I wanted to find the pressure at which the lattice parameter b of CdH6C2 (P2_1/c) reaches 7.44 Å, within 0.01 Å, using PET-OMat-S+D3(BJ) calculations in UPET 0.3.1. I can only run calculations at the following settings: 0, 0.5, 1 and 2 GPa.

The first run, at 0 GPa, gave 7.58 Å. The value so far is too high. Since pressure usually shortens the lattice parameters, I moved to 0.5 GPa, which gave 7.52 Å. From a straight line through the last two runs I expected the target near 1.17 GPa. The run at 1 GPa, the nearest setting, gave 7.44 Å. The result lies within the tolerance of the target, so no further runs are needed.